Target: a band gap of 0.693 eV, within 0.050 eV. Candidates: 11 crystals of space group Pm. Each is calculated in turn with r2SCAN+D4 in VASP. The crystal structures come from an earlier relaxation with PBE+D3(BJ). The table lists the mean atomic mass of all candidates, known beforehand.

\begin{tabular}{lr}
\hline
candidate & mean atomic mass (u) \\
\hline
Bi2Sb2Te3Se3 & 128.1 \\
NaSbBr2Cl2 & 62.6 \\
AlGaIn2Se2S2 & 68.6 \\
Bi2Sb6Te6Se5S & 117.1 \\
AlGa3In4Se4S4 & 71.2 \\
Sb8Te3Se9 & 103.4 \\
InBi2SbTe4S2 & 122.9 \\
Bi3SbTe5Se & 146.6 \\
GaSbTeSe2 & 95.4 \\
Sb4Te5S & 115.7 \\
Bi4Te3Se2S & 140.9 \\
\hline
\end{tabular}

For crystals of space group Pm, earlier results indicate that the band gap is mostly smaller where the mean atomic mass is higher. The search uses this to decide which candidate to try. First candidate: InBi2SbTe4S2, with 0.586 eV. That is too low. So the next candidate has a lower mean atomic mass: Bi2Sb6Te6Se5S, with 117.1 u. It gives 0.511 eV. The result for Bi2Sb6Te6Se5S moved away from the target, against the rule of thumb. So the mean atomic mass is not all that counts. The search goes on. Since the value is too low, Sb8Te3Se9 is tried next because of its lower mean atomic mass of 103.4 u. Its result is 0.661 eV. Sb8Te3Se9 gives 0.661 eV, which meets the target. Total: three runs.